Which of 13 point defects in crystals that contain selenium has a defect formation energy of 4.6 eV, within 0.2 eV? To find out, we calculate the defect formation energy of one candidate after another with r2SCAN+D3(BJ) in GPAW.

The table below gives the maximum shift of a host atom of the candidates, as obtained in earlier calculations.

```
candidate,crystal structure,defect,max. shift of a host atom (Å)
In4Se3S,P3m1,"Se vacancy (site 1 of 3), cell of 31 atoms",0.26
HfSeS,Cm,"Se vacancy (site 3 of 3), cell of 26 atoms",0.31
W2SeS3,P-3m1,"Se-on-S antisite (site 2 of 3), cell of 36 atoms",0.05
Bi3SbTe4Se2,R3m,"Se vacancy (site 2 of 2), cell of 29 atoms",0.15
TaWSe3S,P3m1,"Se-on-S antisite, cell of 24 atoms",0.03
HfPtSe2S2,Pm,"S-on-Pt antisite, cell of 24 atoms",0.28
Sn4Se7S,Pm,"S-on-Se antisite (site 2 of 7), cell of 24 atoms",0.03
NbMoSe4,P-6m2,"Se vacancy (next to 3 Mo), cell of 23 atoms",0.07
Sn4SeS7,Pm,"Sn vacancy (site 3 of 4), cell of 23 atoms",1.31
Ga2TeSe,P6_3mc,"Se-on-Te antisite, cell of 32 atoms",0.06
WMoSe2S2,P3m1,"S vacancy (site 4 of 4), cell of 35 atoms",0.04
SiSe2,P2_1/c,"Se vacancy (site 4 of 4), cell of 23 atoms",0.53
W2Se3S,C2/m,"S vacancy, cell of 23 atoms",0.10
```

For point defects in crystals that contain selenium, previous results indicate that the defect formation energy is mostly higher where the maximum shift of a host atom is larger. This trend is used to choose candidates.

1. For the Se vacancy in HfSeS, the first crystal calculated, the result is 4.0 eV.
2. This is too low, so a crystal with a larger maximum shift of a host atom is next: the Se vacancy in SiSe2, whose maximum shift of a host atom is 0.53 Å. It gives 1.3 eV.
3. The step to the Se vacancy in SiSe2 increased the distance to the target. Clearly the maximum shift of a host atom does not account for everything, so we continue. Since the value is too low, the next candidate is the Sn vacancy in Sn4SeS7, with a larger maximum shift of a host atom of 1.31 Å. Its result is 4.7 eV.

This is within the tolerance: the Sn vacancy in Sn4SeS7 has a value of 4.7 eV.